We look for the biaxial strain in the (100) plane that gives GeF2 (P2_12_12_1) an effective hole mass of 2.14 mₑ, to within 0.02 mₑ. Each run is a rev-vdW-DF2 calculation in VASP 6.6.1. The choice of settings is fixed. Calculations can be done at -4.5, -3, -1.5 and 0 %, and at no other values.

We start at -1.5 %. The result is 2.23 mₑ. That is too high. One run does not show which way to go. So a second run follows at 0 %. It gives 2.38 mₑ.

Draw a straight line through the last two results. It hits the target at about -2.4 %. We run the nearest setting, -3 %, and get 2.15 mₑ. Target reached: -3 % gives 2.15 mₑ. The search needed three runs.

Below, the same runs are shown as a table, from first to last.

| strain (%) | hole mass (mₑ) |
|---|---|
| -1.5 | 2.23 |
| 0 | 2.38 |
| -3 | 2.15 |